## Finding the biaxial strain in its plane that gives WMoS4 (single layer) a target electron affinity

This workflow searches for the biaxial strain in its plane that brings the electron affinity of WMoS4 (single layer) to 3.94 eV (tolerance 0.05 eV). Each run is an HSE06 calculation in VASP. Before these calculations, all structures had been relaxed with PBEsol. Runs are possible at 0, +1.5, +3 and +6 % and at no other setting.

At +3 %, the initial run yields 4.35 eV.
This is too high, and one run does not show which way to go, so a second run is made at +6 %. It gives 4.84 eV.
A linear estimate from the last two results puts the target at roughly +0.5 %, so the next run is at 0 %. It gives 3.83 eV.
Since 0 % and +3 % bracket the target, +1.5 % is tried next and gives 4.09 eV.
Neither 0 % nor +1.5 % gives a result within the tolerance, although the target of 3.94 eV lies between their values and no setting exists between them. The best available is 0 % with 3.83 eV. By straight-line interpolation, the target would be reached at about +0.6 %.